Which of 10 crystals of space group P6/mmm has a Debye temperature of 211.45 K, within 20.00 K, is settled here by calculating the candidates one after another with PET-MAD-S 1.6 in UPET 0.3.1. The table below lists the mean nearest-neighbour distance of each candidate, taken from earlier calculations.

```
candidate	mean nearest-neighbour distance (Å)
WO3	1.8991
YB2	2.1802
SrIn2	3.0884
BaSb2	3.2583
Zr3NbB8	2.0452
WSe3	2.4463
WS3	2.3308
LaIr3Pb2	2.8292
MoO3	1.8973
Ti4Al3	2.5595
```

Among crystals of space group P6/mmm, a larger mean nearest-neighbour distance has mostly gone with a lower Debye temperature in earlier results, and the choice of candidates follows this.

The first candidate is MoO3, with a Debye temperature of 688.06 K. Too high a result points to a larger mean nearest-neighbour distance, and Ti4Al3, at 2.5595 Å, is calculated next, yielding 593.27 K. To bring the value down, the next candidate is BaSb2, whose mean nearest-neighbour distance is larger at 3.2583 Å. The result is 144.46 K. From a straight line through the last two points, a mean nearest-neighbour distance of about 3.1540 Å should meet the target. The nearest candidate left is SrIn2, at 3.0884 Å, giving 224.97 K. The tolerance is satisfied, which identifies this crystal as the one the search was looking for.